To find the strain along [010] under uniaxial stress for which the volume per atom of Ta2Nb4AsP5 (Cm) is 16.08 Å³ (within 0.01 Å³), I ran a series of r2SCAN calculations in VASP. Only -2, -1, 0, +1 and +2 % can be used as settings.

At 0 %, the first calculation yields 16.14 Å³. I found the value to be too high. As stretching a crystal usually gives it more volume, the next setting to try was -2 %, and it gave 16.02 Å³. A straight line through the last two runs reaches the target at about -1.0 %. The nearest available setting is -1 %, which gives 16.08 Å³. That is close enough to the target of 16.08 Å³, and no further runs were needed.